At which strain along [001] under uniaxial stress does the volume per atom of ZnSnAs2 (I-42d) come to 25.78 Å³, within 0.01 Å³? Calculations with PBEsol in CP2K 2026.2 answer this. Only the settings -2.4, -1.6, -0.8 and 0 % can be used for the calculations.

The search begins at 0 %. The result is 25.95 Å³. With the result too high, the choice of the next setting follows from the fact that stretching a crystal usually gives it more volume. Running −1.6 % gives 25.82 Å³. Drawing a straight line through the last two results gives about −2.09 % for the target. The closest setting that can be run is −2.4 %. It gives 25.76 Å³. The target of 25.78 Å³ falls between the results of neighbouring settings −2.4 % and −1.6 %. Neither of these is within the tolerance, and there is no setting in between, so the search stops here. The closer of the two is −2.4 %, with 25.76 Å³. On a straight line between the two results, 25.78 Å³ would be reached at about −2.13 %.